# The share of Ga replaced by Al at which GaSb (zinc blende) reaches a target linear thermal expansion coefficient at 300 K

The question here is which share of Ga replaced by Al sets the linear thermal expansion coefficient at 300 K of GaSb (zinc blende) to 6.50 ×10⁻⁶/K, within 0.10 ×10⁻⁶/K, and we answer it with PBEsol calculations in VASP. Only the settings 0, 25, 50, 75 and 100 % are open to calculation.

The search begins at 25 %, where the result is 5.80 ×10⁻⁶/K. The result falls short of the target, but one run alone does not indicate the direction. A second run at 0 % gives 6.48 ×10⁻⁶/K. The result meets the target within the tolerance, and the search stops after two runs.